At which share of Nb replaced by W does the lattice parameter a of NbC (rock salt) come to 4.4018 Å, within 0.0030 Å? Calculations with PBEsol in Quantum ESPRESSO are used to answer this. Calculations are available only at the following settings: 0, 37.5, 50, 87.5 and 100 %.

Run 1 is made at 0 % and gives 4.4513 Å.

The first run used the extreme setting at one end of the available range, and its value was already too high. Only settings on one side of it could therefore bring the value down, and the next run used 50 %, which gave 4.3931 Å.

From a straight line through the two latest runs, the target lies at about 43 %. The nearest setting available is 37.5 %. It gives 4.4068 Å.

The search ends without a match. The settings 37.5 % and 50 % are adjacent, and their results bracket the target of 4.4018 Å, yet both fall outside the tolerance. The closest result, 4.4068 Å, belongs to 37.5 %. A straight line between the two results meets the target at approximately 42 %.

For reference, the runs are tabulated below in the order in which they were made.

```
share replaced (%)   a (Å)
0                   4.4513
50                  4.3931
37.5                4.4068
```